## Screening crystals that contain nitrogen by band gap

We search 11 crystals that contain nitrogen for a band gap of 6.6 eV, within 0.2 eV, calculating one candidate at a time with mBJ in VASP. Before these calculations, we relax the crystal structures with PBE.

Our starting point is the mean atomic mass of each candidate, listed below.

```
candidate	mean atomic mass (u)
YSc4GaN6 (P2/m)	35.21
Sr2TaInN4 (C2/m)	65.88
Si5GeN8 (I-4)	23.22
KLiTiN2 (P-4m2)	24.38
Y2Sc2InN5 (I4/mmm)	45.26
Sc2Al2InN5 (C2/m)	32.87
ScAlN2 (C2/m)	24.99
BN (wurtzite)	12.41
AlGaN2O8 (C2)	21.06
B6AsP2N3 (P31m)	20.31
YAl4GaN6 (Cm)	29.22
```

The choice follows a trend seen in earlier results for crystals that contain nitrogen. Those with a higher mean atomic mass mostly have a smaller band gap. We begin the search with KLiTiN2 and obtain 2.5 eV. The result falls short, so we pick BN, whose mean atomic mass is lower at 12.41 u. We obtain 6.7 eV. The result lies within the tolerance of the target, which makes this the crystal we seek.